**VWN2 (Imm2): solving for the biaxial strain in the (010) plane that yields a given volume per atom**

Goal of this workflow: a volume per atom of 9.14 Å³ (within 0.03 Å³) for VWN2 (Imm2), reached by adjusting the biaxial strain in the (010) plane. Each run is a PET-OMAD-S calculation in UPET. The set of settings that can be run is fixed to -2, -1, 0, +1 and +2 %.

At 0 %, the first calculation comes out at 9.27 Å³.
The result so far is too high. Since stretching a crystal usually gives it more volume, the next run moves to -1 %, which gives 9.14 Å³.
This is within the tolerance of the target, so the search stops here.